**Target elastic constant C44 within crystals that contain arsenic: candidate search**

Sought is the crystal among 10 crystals that contain arsenic with an elastic constant C44 of 43.0 GPa, within 2.0 GPa. The elastic constant C44 is calculated one candidate at a time with PET-MAD-S 1.6 in UPET 0.3.1.

The table below lists the mean nearest-neighbour distance of every candidate, as obtained in earlier calculations.

```
candidate     structure  mean nearest-neighbour distance (Å)
ScAlAs2            P3m1                                 2.50
Al3Ga3AsN5         P3m1                                 1.95
Al2In3Sb3As2        R3m                                 2.63
Al4As3P             R3m                                 2.43
Ca6As3P            R-3m                                 2.92
Al3AsN2            P3m1                                 1.98
Li5As               R32                                 2.73
Cd2AsI             R-3m                                 2.89
AlGa2As2N          P3m1                                 2.20
TiTl2As2S6          P-3                                 2.44
```

In choosing among the candidates, use is made of the observation that, for crystals that contain arsenic, a larger mean nearest-neighbour distance mostly goes with a lower elastic constant C44.

For Al3Ga3AsN5, the first candidate, the elastic constant C44 comes out as 76.8 GPa. Too high. A larger mean nearest-neighbour distance is chosen next, that of Al4As3P (2.43 Å), which yields 36.2 GPa. Since the value is too low, AlGa2As2N is calculated next for its smaller mean nearest-neighbour distance of 2.20 Å. The result is 42.9 GPa. This matches 43.0 GPa within the tolerance, so the search is concluded with this crystal.